Which of 13 single layers reaches an in-plane Young's modulus of 62.62 N/m, within 4.00 N/m? To answer this, the in-plane Young's modulus is computed with PBE in GPAW 26.7.0 for one candidate at a time. Each candidate's mean nearest-neighbour distance has been calculated before, and the table below summarizes these results.

```json
[
  {"candidate": "InBr", "mean nearest-neighbour distance (Å)": 3.02},
  {"candidate": "GeS2", "mean nearest-neighbour distance (Å)": 2.26},
  {"candidate": "VS2", "mean nearest-neighbour distance (Å)": 2.37},
  {"candidate": "PtTe2", "mean nearest-neighbour distance (Å)": 2.70},
  {"candidate": "Ga2TeSe", "mean nearest-neighbour distance (Å)": 2.53},
  {"candidate": "WSeS", "mean nearest-neighbour distance (Å)": 2.47},
  {"candidate": "PtSeS", "mean nearest-neighbour distance (Å)": 2.44},
  {"candidate": "Pb2SeS", "mean nearest-neighbour distance (Å)": 2.76},
  {"candidate": "Bi2Te2Se", "mean nearest-neighbour distance (Å)": 3.07},
  {"candidate": "ZnGa2S4", "mean nearest-neighbour distance (Å)": 2.32},
  {"candidate": "ScBiTeSe2", "mean nearest-neighbour distance (Å)": 2.82},
  {"candidate": "Hf2BrN2F", "mean nearest-neighbour distance (Å)": 2.30},
  {"candidate": "AlN", "mean nearest-neighbour distance (Å)": 1.81}
]
```

For single layers, a larger mean nearest-neighbour distance has mostly been found together with a lower in-plane Young's modulus in earlier results. The search uses this to decide which candidate to calculate next.

The search starts with VS2, and the calculation gives 91.81 N/m. This is too high, so the next candidate should have a larger mean nearest-neighbour distance. The choice is PtTe2, whose mean nearest-neighbour distance is 2.70 Å, and it gives 60.24 N/m. The result matches the target of 62.62 N/m within the tolerance, so the search stops with this crystal.